### Setting the isotropic strain so that VPbO3 (P4mm) has the required volume per atom

We seek the isotropic strain at which VPbO3 (P4mm) has a volume per atom of 13.24 Å³ (tolerance 0.40 Å³). The volume per atom is calculated with PBE, using the unnamed plane-wave code. We may carry out runs at -5.7, -1.25, -1.13, 0, +0.19 and +3.8 % and at no intermediate or additional settings.

At 0 % the result is 14.51 Å³. At present the value is too high. It is known that a stretched lattice has more volume per atom, so the search moves to -1.13 %. This gives 14.02 Å³.

A straight line through the two latest results meets the target near -2.93 %, so the next run is at -1.25 %: 13.97 Å³. Not far enough yet. Going on to -5.7 % gives 12.16 Å³. Between the neighbouring settings -5.7 % and -1.25 % the result passes 13.24 Å³, but neither comes within the tolerance. The best available is -1.25 %, giving 13.97 Å³. Drawing a straight line between the two results, the target would be reached at about -3.04 %.

The following table sets out each run in turn, in the order in which the calculations were made.

```
strain (%)  volume per atom (Å³)
0                          14.51
-1.13                      14.02
-1.25                      13.97
-5.7                       12.16
```